Problem: which of 14 crystals of space group P3m1 has a mean nearest-neighbour distance of 2.227 Å, to within 0.030 Å? We calculate the mean nearest-neighbour distance with PET-MAD-S 1.6 in UPET, one candidate at a time.

The following table gives the known mean atomic mass of each candidate.

```
candidate	mean atomic mass (u)
AlInBiAs	106.43
Al3SbAs2	58.76
GaAgTeSe	96.04
TaSiSnC	84.94
GaSbN2	54.87
Hf2TaNbN4	85.86
Al2In4As3N3	65.00
ZnAg2GeH8	30.15
Zr5Ge3PbC3	76.44
Nb2CN	52.96
ScAl2BAs4	51.18
GeSn2Pb	129.31
Al2GaInN4	36.82
BeSiN2	16.28
```

Among crystals of space group P3m1, a higher mean atomic mass has so far mostly gone with a larger mean nearest-neighbour distance. This guides the choice of the next candidate.

Our first candidate, BeSiN2, gives 1.715 Å.

With the value too low, the next choice is Al2In4As3N3, which has a higher mean atomic mass of 65.00 u and gives 2.213 Å.

So this is the crystal we were looking for.